Matching a desired band gap among crystals that contain aluminium

One of 13 crystals that contain aluminium is wanted with a band gap of 4.9 eV, within 0.1 eV. Candidates are calculated one at a time with r2SCAN, using VASP. All values refer to crystal structures that were relaxed beforehand with PBE. The table below lists the mean atomic mass of each candidate, which is already known.

| candidate | structure | mean atomic mass (u) |
|---|---|---|
| ZnAl2Se4 | Aem2 | 62.2 |
| Al3In3AsP5 | Pmm2 | 54.6 |
| AlGa2In2N5 | I-4m2 | 46.6 |
| GaAlN2 | Pm | 31.2 |
| Sc2AlGa | Cmmm | 46.7 |
| Ba3Hf3Al2C2 | P-4m2 | 102.5 |
| Zn2AlPt3 | P4/mmm | 123.8 |
| YAl2InO6 | Imm2 | 35.4 |
| Al2Co | I4/mmm | 37.6 |
| AlBN2 | P3m1 | 16.5 |
| TiAl6Mo | P4/mmm | 38.2 |
| AlIn2Sb2As | Imm2 | 95.8 |
| Al3As2P | Imm2 | 43.6 |

Earlier results for crystals that contain aluminium offer a useful guide: among them, a higher mean atomic mass mostly goes with a smaller band gap. That pattern shapes the choice of which candidate to try.

First in line is Al3As2P, with a calculated band gap of 1.8 eV.

Since the value is below the target, the search moves to a crystal with a lower mean atomic mass, namely AlBN2 (16.5 u), which gives 4.8 eV.

With that, the target of 4.9 eV is met within the tolerance, and the search has found its crystal after two runs.